# A search among crystals of space group P4/mmm for a chosen Debye temperature

Among 10 crystals of space group P4/mmm, I looked for one with a Debye temperature of 370.2 K, within 7.0 K, calculating the Debye temperature with PET-OMat-S in UPET 0.3.1 for one candidate at a time.

The following table gives the volume per atom of the candidates, taken from earlier calculations.

```
candidate   volume per atom (Å³)
TaVRh2                    14.791
MnGa2Ru                   14.006
AgMo                      16.354
CsLaSn2S6                 25.901
Cr5AlSi4                  12.458
Rb2GaTlCl6                31.531
MgSnS2                    21.886
NbAlCN                    10.421
MnFe6Ge                   11.505
Al2CuAg                   15.166
```

In earlier results for crystals of space group P4/mmm, the volumes per atom and Debye temperatures mostly move in opposite directions, a larger volume per atom going with a lower Debye temperature. I used this when choosing among the candidates.

The search began with NbAlCN, which gave 705.7 K.

Since this exceeds the target, I turned to a crystal with a larger volume per atom, namely CsLaSn2S6 (25.901 Å³), and obtained 255.0 K.

On a straight line through the two latest results, the target corresponds to a volume per atom of about 21.944 Å³. Among the remaining crystals, MgSnS2 is closest at 21.886 Å³. It gave 343.4 K.

As the value was too low, I moved to AgMo, whose volume per atom of 16.354 Å³ is smaller. It gave 277.0 K.

Against the rule of thumb, AgMo took the value away from the target, which shows that the volume per atom is not all that counts. The search continued from there. As the value was too low, I moved to Cr5AlSi4, whose volume per atom of 12.458 Å³ is smaller. It gave 368.9 K.

This is the crystal sought. The search took five runs in total.